Among 11 crystals of space group P2_1/m, a crystal with a minimum direct gap of 4.90 eV is sought, with a tolerance of 0.10 eV. Each candidate is calculated in turn, using r2SCAN in VASP 6.6.1.

Earlier calculations give the mean nearest-neighbour distance of every candidate. These values are collected in the table below.

```
candidate  mean nearest-neighbour distance (Å)
LuTa3O9                                 1.9584
YGa2N3                                  1.9827
Si2GeN4                                 1.7450
KIO3                                    2.0079
KBrO3                                   1.8889
Ge2SiN4                                 1.7741
Y2O3                                    2.2539
KClO3                                   1.7482
YScO3                                   2.0955
CaAl2O4                                 1.9466
Na2H3CO4F                               1.3588
```

Among crystals of space group P2_1/m, a larger mean nearest-neighbour distance mostly goes with a smaller minimum direct gap, as earlier results show. The search uses this to choose the next candidate. Beginning with KClO3, the calculated minimum direct gap is 6.01 eV. Since the result is too high, CaAl2O4 is chosen next for its larger mean nearest-neighbour distance of 1.9466 Å. It yields 5.86 eV. Since the result lies above the target, a crystal with a larger mean nearest-neighbour distance is taken next: YScO3, at 2.0955 Å, which gives 4.88 eV. With this result, the target of 4.90 eV is met within the tolerance. The crystal sought has thus been found.